The question here is which biaxial strain in the (100) plane sets the mean nearest-neighbour distance of W3Mo (P2/m) to 2.7057 Å, within 0.0030 Å, and we answer it with PET-OMAD-S calculations in UPET. Only the settings -2.4, -1.6, -0.8 and 0 % are open to calculation.

We start at 0 % and obtain 2.7232 Å.

So far the result is too high, and stretching a crystal usually moves its atoms apart. The search therefore continues with -0.8 % and obtains 2.7067 Å. This is close enough to the target of 2.7057 Å, which ends the search after two runs.